**Finding the strain along [0001] under uniaxial stress that gives Ga2O3 (R-3c) the wanted effective hole mass**

The question for Ga2O3 (R-3c) is at which strain along [0001] under uniaxial stress its effective hole mass reaches 1.44 mₑ, within 0.01 mₑ. I am answering it with LDA calculations in CP2K. The crystal structures used here had already been relaxed with r2SCAN before I ran these calculations. My runs are restricted to -2, -1, 0, +1 and +2 %.

My first calculation was at 0 %. The result is 1.34 mₑ. The value is below the target, and with a single point I cannot tell which way to move. I tried -1 % next and got 1.39 mₑ. Drawing a straight line through the last two results, I estimate the target at roughly -2.0 %. I ran the closest available setting, -2 %, and got 1.44 mₑ. This is within the tolerance, so I stopped the search after three runs.